# Screening crystals of space group R3c by band gap

The task: find, among 10 crystals of space group R3c, a crystal whose band gap equals 1.838 eV to within 0.100 eV. AM05 calculations in VASP 6.6.1 handle one candidate at a time. The calculations start from structures already relaxed with r2SCAN. We start from the known mean atomic mass of all candidates:

```
candidate  mean atomic mass (u)
ScBiO3                    60.39
Ag3PS3                    64.39
Au3PS3                   102.58
YScO3                     36.37
ScInO3                    41.55
LiNbO3                    29.57
Cu3PS3                    45.40
ScAlO3                    23.99
Ag3AsO3                   63.79
AlBiO3                    56.79
```

For crystals of space group R3c, earlier results link a higher mean atomic mass mostly to a smaller band gap. We pick candidates with this in mind. We start with AlBiO3, which gives 2.920 eV. Too high, so we turn to a higher mean atomic mass and pick Ag3PS3 (64.39 u). The result is 1.196 eV. Fitting a straight line to the last two results places the target at a mean atomic mass of about 61.56 u. ScBiO3, at 60.39 u, is the closest of those left, and its result is 3.138 eV. Since the value is too high, we choose Ag3AsO3, with a higher mean atomic mass of 63.79 u, and obtain 1.772 eV. That matches the target 1.838 eV within the tolerance, and the search stops at this crystal after four runs.